Which of 12 crystals that contain germanium has an electronic permittivity of 6.1, within 0.2? The electronic permittivity is calculated with PBEsol in VASP for one candidate at a time.

Earlier calculations provide the band gap for all candidates. These values are collected below.

```
candidate,structure,band gap (eV)
MgGa2GeN4,I-4,2.0
GeSnO4,Pnc2,1.3
Si2GeSnO8,Immm,2.4
Si3GeO8,P2/m,3.8
SrCaHfGeO6,F-43m,4.5
LuTaGe2O6,Fm-3m,1.4
Ti3GeO8,P2/m,1.6
TiGeO4,Pnc2,2.4
Hf2TiGeO8,P2,3.1
TiSiGeSnO8,P1,3.2
GeSnS4,P222_1,2.1
RbKGeF6,P3m1,6.0
```

Within crystals that contain germanium, earlier results link a larger band gap to a smaller value of electronic permittivity in most cases. The candidates are chosen accordingly. Starting with LuTaGe2O6, the electronic permittivity is found to be 8.4. This result is too high, so the next candidate has a larger band gap: TiSiGeSnO8, with 3.2 eV. It gives 2.8. A linear estimate from the last two results puts the target near a band gap of 2.1 eV. The nearest remaining candidate is GeSnS4 (2.1 eV), which yields 6.0. This is the crystal that was looked for, and the search ends.